A target density among crystals of three elements

Here the question is which of 10 crystals of three elements has a density of 4.86 g/cm³, within 0.20 g/cm³. To answer it, I calculate the density with PBEsol in VASP 6.6.1, one crystal at a time. The mean atomic mass of each candidate is already known and is listed below.

| candidate | structure | mean atomic mass (u) |
|---|---|---|
| K2PtS2 | Immm | 67.5 |
| MgAlIr2 | Heusler | 108.9 |
| ZrGeO4 | Pc | 38.0 |
| TaNbSb4 | P2/m | 126.8 |
| Co2PdSi6 | P-3m1 | 43.6 |
| CoCu2Ag | Pmm2 | 73.5 |
| LaScO3 | I4/mcm | 46.4 |
| PrTaTe | P4/nmm | 149.8 |
| YFe2B2 | I4/mmm | 44.4 |
| Ti2Si3Ge | C2 | 42.1 |

Earlier results on crystals of three elements link a higher mean atomic mass to a higher density in most cases, and I rely on that when picking candidates.

My first calculation is for YFe2B2, and it gives 6.24 g/cm³.

To bring the value down, I go to a crystal with a lower mean atomic mass: Ti2Si3Ge (42.1 u). It gives 4.92 g/cm³.

This crystal meets the requirement, so no further candidates need to be checked.